We look for the share of Ba replaced by Sr that brings the volume per atom of BaZrO3 (cubic perovskite) to 14.8 Å³, with a tolerance of 0.1 Å³, using rigid-ion Morse calculations in LAMMPS. Calculations can only be run at the following settings: 0, 33.3, 66.7 and 100 %.

A first run at 66.7 % yields 14.5 Å³. This is too low. With only one run it is not clear which way to go, so a second run is made at 33.3 %. It gives 14.6 Å³.

The last step went in the right direction but not far enough, so the next run is at 0 %. It gives 14.8 Å³. This result is close enough to the target, so no further runs are needed.